We searched for the biaxial strain in the (0001) plane at which CoPtO2 (R-3m) had a maximum zone-centre phonon frequency without LO shift of 705.77 cm⁻¹, allowing a deviation of 0.80 cm⁻¹. All runs used PET-MAD-S 1.6 in UPET. We could only run calculations at -1.2, 0, +1.2 and +2.4 %, so we limited the search to these settings.

The first run, at 0 %, gave 715.35 cm⁻¹.

The value was above the target, but a single run did not show the direction to move in. We tried -1.2 % next and got 718.55 cm⁻¹.

Because the last step went the wrong way, we turned around and tried +1.2 %. The result was 705.47 cm⁻¹.

This was within the tolerance, so the search stopped here.